**Data for crystals of three elements: locating a given Young's modulus**

This section records a search among 11 crystals of three elements for one with a Young's modulus of 215.96 GPa, with a tolerance of 10.00 GPa. Candidates are calculated one after another with PET-MAD-S 1.6 using UPET 0.3.1. For each candidate, the volume per atom is already known from previous calculations and is tabulated below.

| candidate | volume per atom (Å³) |
|---|---|
| TaNb2C3 (P-6m2) | 13.097 |
| GaInP2 (P3m1) | 22.949 |
| BaCuTe2 (P4/nmm) | 30.806 |
| TiVGe2 (R-3m) | 16.208 |
| Zr4Ta3N7 (C2/m) | 11.501 |
| Ta3NbC4 (Pm-3m) | 11.140 |
| Sn4Se3S5 (Cm) | 24.857 |
| Ta2Nb4N3 (C2/m) | 13.443 |
| CsSrCl3 (Cmcm) | 34.456 |
| In5Sb4As (I-4m2) | 33.560 |
| Nb12Bi3Sb (Fm-3) | 19.004 |

Earlier results for crystals of three elements show that those with a larger volume per atom mostly have a lower Young's modulus. This trend, which holds for crystals of three elements, guides the choice of candidates.

The first calculation, for Sn4Se3S5, yields 64.95 GPa. The result is below the target, which points to a crystal with a smaller volume per atom. Ta2Nb4N3, whose volume per atom is 13.443 Å³, gives 247.70 GPa. A linear estimate from the last two results places the target at a volume per atom of about 15.425 Å³. The nearest remaining candidate is TiVGe2, at 16.208 Å³, which yields 162.91 GPa. The search ends here without a result. By the rule applied and the data gathered, the volume per atom of the wanted crystal ought to lie between 13.443 Å³ and 16.208 Å³. No remaining candidate has a value in this window. The closest approach was 247.70 GPa, for Ta2Nb4N3.